Search among crystals of space group Pm-3m for a target volume per atom

PBEsol calculations in the unnamed code are run one candidate at a time to find which of 12 crystals of space group Pm-3m has a volume per atom of 10.22 Å³, within 0.40 Å³. For every candidate, the mean atomic mass is known in advance:

| candidate | mean atomic mass (u) |
|---|---|
| CoRu2Sn | 95 |
| Hf4C3N | 96 |
| CoPd3Si8 | 50 |
| HfNb3CN3 | 64 |
| Y3AlO | 62 |
| Y3GaO | 70 |
| Zr4O | 76 |
| TiNb3C4 | 47 |
| Lu4Sb3P | 137 |
| Y3InO | 80 |
| Li4ClF3 | 15 |
| Ti3TaC4 | 47 |

Among crystals of space group Pm-3m, a higher mean atomic mass has mostly gone with a larger volume per atom in earlier results. The search uses this as a guide. Y3GaO is the first candidate. Its volume per atom is 20.01 Å³. Li4ClF3 follows, as its mean atomic mass of 15 u is lower and the last result was too high. The result is 10.54 Å³. This is within the tolerance of the target, so this crystal is the one sought.